Among 11 crystals that contain bismuth, we search for one with a formation energy of −0.478 eV/atom within 0.070 eV/atom, calculating each candidate separately with LDA in SIESTA.

Already available for each candidate is its mean atomic mass, as listed here.

| candidate | structure | mean atomic mass (u) |
|---|---|---|
| BiSb3Te5S | R3m | 124.4 |
| InSnBiTe4 | R3m | 136.1 |
| BiSbTe2Se | R3m | 133.0 |
| Bi3SbTe4S2 | Cm | 132.3 |
| Sc2InBiO6 | Cm | 51.0 |
| LiInBi7SbTe14 | Pm | 145.5 |
| TaPb2BiO6 | Fm-3m | 90.0 |
| BiSbTe3 | P2/m | 142.7 |
| Ge2BiSbTe5 | P3m1 | 123.8 |
| NbBiCl | R3m | 112.4 |
| TaBiSe4 | P2/m | 117.6 |

Earlier results for crystals that contain bismuth show that those with a higher mean atomic mass mostly have a higher formation energy. This guides the choice of the next candidate. Starting with BiSbTe3, the calculation gives a formation energy of −0.174 eV/atom. To bring the value down, BiSbTe2Se is calculated (mean atomic mass 133.0 u, lower): −0.246 eV/atom. Drawing a straight line through the last two points suggests a mean atomic mass of roughly 101.7 u. We take NbBiCl, with 112.4 u, and obtain −0.687 eV/atom. From a linear estimate, the target corresponds to a mean atomic mass near 122.2 u. The closest remaining crystal is Ge2BiSbTe5, at 123.8 u, and its result is −0.148 eV/atom. The last two results, joined by a straight line, point to a mean atomic mass of about 116.8 u. Nearest among those left is TaBiSe4 (117.6 u), which yields −0.499 eV/atom. Since this crystal meets the target, the search is complete after five runs.